We look for a crystal with a formation energy of -0.9250 eV/atom, give or take 0.0500 eV/atom, among 9 crystals that contain scandium. The formation energy is computed for one candidate after another, with PBE in the unnamed plane-wave code. For every candidate, the mean atomic mass is known in advance. Here they are:

```
candidate    structure  mean atomic mass (u)
Sc2Mn2N3Cl3      P-6m2                 34.82
YSc2In2N5         Immm                 47.85
YSc4AlN6            C2                 31.65
Lu3Sc5Se         P-62m                 92.07
Sc2AlGaB2N6         Cm                 24.36
Y3ScHg4          Im-3m                139.25
Sc2Al3CuO8          P1                 25.89
ScAlN2            P3m1                 24.99
ScHf3N4          Pm-3m                 79.56
```

Among crystals that contain scandium, a higher mean atomic mass has mostly gone with a higher formation energy in earlier results. We use that to guide the choice.

The first candidate is Y3ScHg4, and its formation energy comes out as -0.4891 eV/atom. The value lies above the target, and Lu3Sc5Se, whose mean atomic mass of 92.07 u is lower, is tried next. The result is -0.3468 eV/atom. The step to Lu3Sc5Se went against expectations and away from the target. The mean atomic mass alone does not decide the outcome, and we continue from here. Being too high, this points towards a lower mean atomic mass. The candidate YSc2In2N5, with a mean atomic mass of 47.85 u, gives -0.9142 eV/atom. This crystal meets the requirement, which finishes the search after three runs.